The search ran over 11 crystals of three elements, looking for an effective hole mass of 1.236 mₑ within 0.040 mₑ. Candidates were calculated one after another with LAK in VASP 6.6.1. All the crystal structures had been relaxed beforehand with r2SCAN, and those were the structures the calculations used. Here is the minimum direct gap for each candidate, as known from earlier calculations.

\begin{tabular}{lr}
\hline
candidate & minimum direct gap (eV) \\
\hline
K3I2Cl (P-3m1) & 4.26 \\
Al2AsP (Cm) & 2.52 \\
AlIn5As6 (Cm) & 0.87 \\
Al4Sb3As (Amm2) & 1.10 \\
ZnCd7Se8 (P3m1) & 1.45 \\
Cd5SeS4 (R3m) & 1.49 \\
CaZn5O6 (P3m1) & 1.41 \\
Cd6SeS5 (P3m1) & 1.58 \\
GeSnO4 (P312) & 3.24 \\
Al2SbAs (R3m) & 1.30 \\
Mg3Zn5S8 (Pm) & 3.61 \\
\hline
\end{tabular}

For crystals of three elements, earlier results suggested that when the minimum direct gap was larger, the effective hole mass was mostly larger too. That steered the choice.

The search began with Cd6SeS5, at 0.507 mₑ.

To bring the value up, the next pick had a larger minimum direct gap. It was Al2AsP, whose minimum direct gap was 2.52 eV, and the result was 0.339 mₑ.

Against the rule, Al2AsP ended up further from the target, a reminder that minimum direct gap was not everything. We carried on. Since the result was below the target, we moved to a larger minimum direct gap and took Mg3Zn5S8 (3.61 eV), which gave 0.626 mₑ.

It was too low, so we went for a crystal with a larger minimum direct gap. That was K3I2Cl, at 4.26 eV, and it came out at 1.242 mₑ.

That result met the target, and we were done after four runs.